## Search for a target effective hole mass among crystals of space group C2/m

Among 10 crystals of space group C2/m, we seek one with an effective hole mass of 3.18 mₑ within 0.10 mₑ. The effective hole mass is calculated for one candidate at a time with PBE in VASP.

For each candidate, the band gap has been determined in earlier calculations. These values are collected below.

\begin{tabular}{lr}
\hline
candidate & band gap (eV) \\
\hline
Sc2Si2O7 & 4.295 \\
Ba4TaGaO8 & 3.135 \\
MgV2O6 & 2.404 \\
Mg4ZnSe5 & 1.005 \\
Mg6ZnGeSe8 & 0.641 \\
LaLuTl2S4 & 1.750 \\
Si3SnO8 & 3.053 \\
RbKLa2Te4 & 1.702 \\
Si4Ge & 0.601 \\
Zr3GeO8 & 2.151 \\
\hline
\end{tabular}

The choice of the next candidate is informed by earlier results for crystals of space group C2/m, in which the effective hole mass tends to be larger where the band gap is larger.

The initial candidate, Mg4ZnSe5, returns an effective hole mass of 0.53 mₑ. The result being too low, the search proceeds to Si3SnO8, whose band gap of 3.053 eV is larger. It returns 1.38 mₑ. The value lies below the target. The next candidate, Sc2Si2O7, has a larger band gap of 4.295 eV and gives 3.25 mₑ. Sc2Si2O7 meets the target with 3.25 mₑ, after three runs.